This search finds the biaxial strain in the (0001) plane that gives AlAgSeS (R3m) an in-plane stress of 1.401 GPa, within 0.300 GPa. Each run is a PBE calculation in VASP. The accessible settings are limited to -3, -1.5, +1.5 and +3 %.

A first calculation at +3 % returns 2.789 GPa. The value so far is too high. Since more stretching needs more tensile stress, the next run uses −1.5 %, which gives −1.217 GPa.

The linear estimate from the last two runs is about +1.4 %. The closest setting available is +1.5 %, which gives 1.324 GPa. The value falls within the tolerance, and no further runs are needed.